## Which of the films that contain antimony has the wanted surface energy

Calculations with PET-OMAD-S+D3(BJ) in UPET are used, one candidate at a time, to find which of 12 films that contain antimony reaches a surface energy of 0.75 J/m², allowing 0.01 J/m². Earlier calculations have already provided the mean nearest-neighbour distance of every candidate, summarised in the table that follows.

| candidate | crystal structure | film | mean nearest-neighbour distance (Å) |
|---|---|---|---|
| In5SbAs4(11-20) | R3m | 8.7 Å | 2.63 |
| Al4GaSb5(100) | Imm2 | 8.7 Å | 2.64 |
| GaInSbAs(11-20) | P3m1 | 8.6 Å | 2.52 |
| Ga4InSb5(11-20) | R3m | 4.4 Å | 2.62 |
| In3SbAsP(100) | Imm2 | 8.9 Å | 2.60 |
| GaAlSb2(110) | I-42d | 17.4 Å | 2.62 |
| Ir2SbAsS2(001) | P2_1 | 5.9 Å | 2.35 |
| Al4SbAsP2(010) | Cm | 10.1 Å | 2.38 |
| Al2InSb3(11-20) | P3m1 | 4.4 Å | 2.65 |
| Sb4Te3Se3(010) | C2/m | 6.2 Å | 2.75 |
| AlGa2Sb3(100) | I-4m2 | 8.8 Å | 2.63 |
| Al3SbAsP(010) | Cm | 6.1 Å | 2.41 |

Earlier results for films that contain antimony point to a tendency for the surface energy to be lower when the mean nearest-neighbour distance is larger, and the search makes use of this.

The crystal Ir2SbAsS2(001) comes first, and its surface energy turns out to be 1.82 J/m². To bring the result down, a crystal with a larger mean nearest-neighbour distance is needed, and Sb4Te3Se3(010), with a mean nearest-neighbour distance of 2.75 Å, gives 0.76 J/m². This meets the target of 0.75 J/m² within the tolerance, so this crystal is the match, after two runs.